## Which of the crystals of space group I-4 has the wanted band gap

Which of 11 crystals of space group I-4 has a band gap of 1.1 eV, within 0.2 eV? To find out, I calculated the band gap with PBE in the unnamed code for one candidate after another.

Here are the candidates with their mean atomic mass, which I had before the search.

```
candidate,mean atomic mass (u)
LiZnPS4,33
AlAsO4,28
ScGaIn2N4,50
K2CdSiSe4,67
ScPO4,23
GaInCu2S4,55
Cu2HgSnS4,72
Li2CdSiS4,35
WMoPb2O8,69
GaInCdSe4,88
AsPS4,39
```

Earlier results show that, among crystals of space group I-4, a higher mean atomic mass mostly goes with a smaller band gap. This guided which candidate I tried next.

I calculated AlAsO4 first. The result was 4.4 eV. That is too high, so I moved to a crystal with a higher mean atomic mass: WMoPb2O8, at 69 u. It gave 3.0 eV. The result was above the target, so the next run was GaInCdSe4, with its higher mean atomic mass of 88 u. It gave 1.1 eV. The value is close enough to 1.1 eV, so this crystal is the one I wanted, found after three runs.